Pressure needed for a target volume per atom in In2Ag (I4/mmm)

Search over pressure for In2Ag (I4/mmm). Goal: volume per atom = 22.403 Å³ within 0.040 Å³. Runs: SevenNet-0, SevenNet. Runs are available only at 0, 0.5, 1, 1.5 and 2 GPa.

The first calculation, at 0 GPa, gives 23.142 Å³.

The result is too high, and pressure lowers the volume per atom. That points to 0.5 GPa, which was run next and gives 22.903 Å³.

A line through the last two results gives about 1.55 GPa. Nearest setting is 1.5 GPa, result 22.479 Å³.

Right direction, not far enough. Next at 2 GPa: 22.290 Å³.

Search ends without a match. The target, 22.403 Å³, falls between the results for the adjacent settings 1.5 GPa and 2 GPa, and both miss the tolerance. 1.5 GPa comes closest with 22.479 Å³. A straight line between them crosses the target near 1.70 GPa.